Here we search among 12 crystals that contain indium for one with a maximum zone-centre phonon frequency without LO shift of 307.20 cm⁻¹, within 10.00 cm⁻¹. Each candidate is calculated in turn with PBE in VASP. Before starting, we gather the bulk moduli of the candidates from earlier calculations, as shown in the table below.

| candidate | structure | bulk modulus (GPa) |
|---|---|---|
| LiInS2 | I-42d | 37 |
| Ga2In2AsN3 | Pm | 105 |
| Sc3InC | Pm-3m | 98 |
| Ga2In3Sb4As | R3m | 41 |
| AlIn3Sb2P2 | Amm2 | 49 |
| InCu2BiO4 | P2/m | 106 |
| In3SbP2 | P3m1 | 49 |
| Ga2In3AsP4 | R3m | 61 |
| InBAsP | Pmm2 | 82 |
| Y2ScInN4 | Pmmm | 162 |
| In3SbAsN | P3m1 | 50 |
| Al3InSb4 | P-43m | 46 |

For crystals that contain indium, earlier results suggest that the maximum zone-centre phonon frequency without LO shift is mostly higher where the bulk modulus is higher. We let this guide the search.

Our first choice is AlIn3Sb2P2. Its maximum zone-centre phonon frequency without LO shift is 338.37 cm⁻¹. To bring the result down, we choose Ga2In3Sb4As, whose bulk modulus is lower at 41 GPa. The calculation gives 221.64 cm⁻¹. A linear estimate from the last two results places the target near a bulk modulus of 47 GPa. The closest remaining candidate is Al3InSb4, at 46 GPa, which gives 310.74 cm⁻¹. This crystal meets the target of 307.20 cm⁻¹ within the tolerance, which ends the search after three runs.